### Finding the strain along [010] under uniaxial stress at which GdY3Cu2O8 (Amm2) has the wanted uniaxial stress

For GdY3Cu2O8 (Amm2), the task is to tune the strain along [010] under uniaxial stress until the uniaxial stress is -5.453 GPa, within 0.700 GPa. Each setting is calculated with PBEsol in the unnamed plane-wave code. The available settings are -2, -1, +1 and +2 %, and any answer must come from this list.

Our first calculation was done at +2 %. It gives 6.763 GPa. Our current value was too high. Physics helps here: more stretching needs more tensile stress. That fixes the side of the next setting, -1 %, and the run there gave -3.487 GPa. A linear estimate from the two most recent runs gives about -1.6 %. The nearest available setting is -2 %, which yields -7.053 GPa. The search ends without a match. The target, -5.453 GPa, falls between the results for the neighbouring settings -2 % and -1 %, and both lie outside the tolerance. We report -2 %, with -7.053 GPa, as the closest. A linear interpolation suggests the target would be reached at about -1.6 %.

All runs mentioned above appear in the table below, in the same order in which they were made.

| strain (%) | uniaxial stress (GPa) |
|---|---|
| 2 | 6.763 |
| -1 | -3.487 |
| -2 | -7.053 |